The biaxial strain in the (11-20) plane at which GaInO3 (R3c) attains a prescribed band gap

This search seeks the biaxial strain in the (11-20) plane for which the band gap of GaInO3 (R3c) equals 2.624 eV within 0.030 eV. All runs are HSE06@PBE calculations in GPAW. All crystal structures had previously been relaxed using PBE. Only the settings -3, -1.5, 0, +1.5 and +3 % are available for calculation.

The search starts at 0 %, which gives 2.944 eV. This value is too high. One run does not show which way to move, so a second run is made at +1.5 %. It gives 2.792 eV. The last two runs, joined by a straight line, point to about +3.2 %. The closest available setting, +3 %, gives 2.639 eV. This result matches the target of 2.624 eV within the tolerance. The search ends here, after three runs.

Every run described above appears in the table below, listed in the order it was made.

```
strain (%)	band gap (eV)
0	2.944
1.5	2.792
3	2.639
```